The aim here is to find the biaxial strain in the (0001) plane at which Al2PN (R3m) has a volume per atom of 14.202 Å³, within 0.020 Å³, using LDA calculations in VASP. The workflow supports runs at the following settings only: -2.4, -1.6, -0.8 and 0 %.

The first run, at 0 %, gives 14.682 Å³. Because stretching a crystal usually gives it more volume and the current value is too high, the workflow selects -0.8 % as the next setting. It returns 14.515 Å³. Drawing a straight line through the two most recent points suggests about -2.30 %. The closest setting that can be used is -2.4 %, yielding 14.189 Å³. This lies within the tolerance, so the search ends.

Each run discussed in this section appears in the table below, listed in the order in which it was made.

```
strain (%)  volume per atom (Å³)
0                         14.682
-0.8                      14.515
-2.4                      14.189
```